The question is at which share of B replaced by Al the in-plane Young's modulus of BN (single layer) reaches 180.05 N/m, within 8.00 N/m. I answered it with PBE calculations in Quantum ESPRESSO 7.5. Settings other than 0, 25, 50, 75 and 100 % cannot be run.

I started at 50 %, which gives 148.30 N/m. The value lies below the target. To learn which way to go, a second run was made at 25 %, giving 181.48 N/m. That is close enough to 180.05 N/m, so no further runs are needed.